Using SevenNet-l3i5 in SevenNet 0.13.0, we calculate the longitudinal speed of sound of 13 crystals that contain indium one at a time until one lies within 0.1 km/s of 3.7 km/s. The mean atomic mass of every candidate is already known and is listed below.

| candidate | structure | mean atomic mass (u) |
|---|---|---|
| AlGa2InSb2As2 | Cm | 84 |
| Ti3InN4 | Pm-3m | 39 |
| In4Si2GeSnO14 | Cm | 42 |
| GaInSb2 | R3m | 107 |
| MgGaIn2 | I-4m2 | 81 |
| AlGa2InO6 | Pm | 38 |
| AlGa3In2Sb3As3 | P1 | 88 |
| Ga2In3AsP4 | R3m | 68 |
| TaNb3In2Ge4Sb2 | I4mm | 102 |
| YAlIn2O6 | R3 | 44 |
| ZnIn2S4 | I-4 | 60 |
| AlGaIn2Se6 | P-6m2 | 80 |
| ScZn2InO5 | P6_3/mmc | 41 |

The search is guided by earlier results for crystals that contain indium: where the mean atomic mass is higher, the longitudinal speed of sound is mostly lower.

First we calculate ScZn2InO5: the longitudinal speed of sound is 6.2 km/s. This is too high, so the next candidate has a higher mean atomic mass: MgGaIn2, with 81 u. It gives 2.7 km/s. A straight line through the last two results puts the target at a mean atomic mass of about 70 u. Of those left, Ga2In3AsP4 comes nearest (68 u), and it gives 4.8 km/s. The last two results, joined by a straight line, point to a mean atomic mass near 75 u. Running AlGaIn2Se6, whose mean atomic mass of 80 u is the nearest among those left, gives 3.7 km/s. This crystal is the one that was looked for, and the search ends.